Calculations with HSE06@PBE in GPAW 26.7.0 were used to find the thickness of a film with (11-20) faces giving ZnCdSe2 (P3m1) an electron affinity of 3.844 eV, within 0.020 eV. The crystal structures had been relaxed with r2SCAN beforehand. Runs were possible only at the following settings: 6.2, 8.2, 10.3 and 12.4 Å.

The search began at 6.2 Å, which gave 3.683 eV. After the first run at an extreme setting gave a value that was too low, the search was limited to settings on one side. The result for 10.3 Å was 3.918 eV. With the target between the values at 6.2 Å and 10.3 Å, the next run was placed at 8.2 Å. It gave 3.833 eV. This was close enough to 3.844 eV, and the search was closed after three runs.